This memo tracks a search on HfSi2SnO8 (I-4m2). The biaxial strain in the (001) plane is varied until the band gap is 3.17 eV within 0.02 eV. All runs use PBEsol in Quantum ESPRESSO 7.5. The run grid is fixed at -3.6, -2.4, -1.2 and 0 %. Points between these settings cannot be run.

First run, at 0 %: 2.87 eV. The first run used a setting at the end of the range. Its result was too low. Only settings on one side remain. The next run uses -1.2 %. It gives 3.02 eV. The last two points, joined by a straight line, hit the target near -2.4 %. Next run: -2.4 %. Result: 3.18 eV. The result is close enough to 3.17 eV. The search ends here, after three runs.